The shortest interatomic distance of KTaO3 (cubic perovskite) was to be brought to 1.877 Å, within 0.008 Å, by choice of the pressure. The runs used PBE in the unnamed code. No runs were possible between or beyond the listed settings, which were -2, -1, 0, 1.8, 4.2, 7, 9, 18, 30, 45, 60 and 75 GPa.

The first run, at 0 GPa, gave 2.012 Å.

With the value so far too high, the search moved to the side indicated by the physics, because pressure usually brings the atoms closer together. The run at 9 GPa gave 1.983 Å.

The last two runs, joined by a straight line, met the target near 41.9 GPa. The next run used 45 GPa, as near as was available, and gave 1.904 Å.

A straight line through the last two runs reached the target at about 57.3 GPa. The nearest setting available, 60 GPa, gave 1.880 Å.

This was within the tolerance, and the search ended after four runs.